### Picking a candidate from crystals that contain gallium with a given band gap

To find which of 13 crystals that contain gallium has a band gap of 1.98 eV within 0.10 eV, I calculated the band gap for one candidate at a time with RPBE in GPAW. The crystal structures were relaxed beforehand with PBEsol, not with the method used for these values.

For each candidate the mean atomic mass is already available:

| candidate | structure | mean atomic mass (u) |
|---|---|---|
| GaAuSn | I4mm | 128 |
| Ga2InAsP2 | P3m1 | 65 |
| Ga3InO6 | Cm | 42 |
| LuGa3O6 | Cm | 48 |
| GaInAs2 | R-3m | 84 |
| GaInSbAs | R3m | 95 |
| GaCuSeS | Cc | 61 |
| AlGaInP3 | P3m1 | 51 |
| Zn2AlGa3O8 | R-3m | 35 |
| GaIn2Sb3 | P3m1 | 111 |
| Al3GaO6 | R3 | 25 |
| GaAlN2 | P3m1 | 31 |
| Al2Ga4SbP5 | Cm | 51 |

For crystals that contain gallium, previous results suggest that the mean atomic mass and the band gap tend to move in opposite directions. So a candidate with a higher mean atomic mass is likely to have a smaller band gap.

The first candidate is AlGaInP3, and its band gap comes out at 1.28 eV. Too low. A lower mean atomic mass should help, so GaAlN2 is next, with a mean atomic mass of 31 u, and it gives 3.01 eV. A straight line through the last two results puts the target at a mean atomic mass of about 43 u. Of the remaining candidates, Ga3InO6 comes nearest (42 u), and it gives 2.02 eV. So this crystal is the one, found after three runs.